### Setting the lattice parameter a of NaBiS2 (I4_1/amd) through the share of S replaced by O

The question is at which share of S replaced by O the lattice parameter a of NaBiS2 (I4_1/amd) reaches 4.85 Å, within 0.04 Å. I answer it with PBE calculations in VASP. The available runs cover 0, 25, 50 and 100 %, with nothing in between.

The first result, at 50 %, is 5.42 Å.

The value lies above the target. To find the direction, I add a run at 25 %, which gives 5.56 Å.

That step takes me further from the target. I go the other way to 100 % and get 4.83 Å.

This meets the target 4.85 Å within the tolerance, so no further runs are needed.

By interpolation between the runs, the value would be exactly 4.85 Å at about 98.3 %.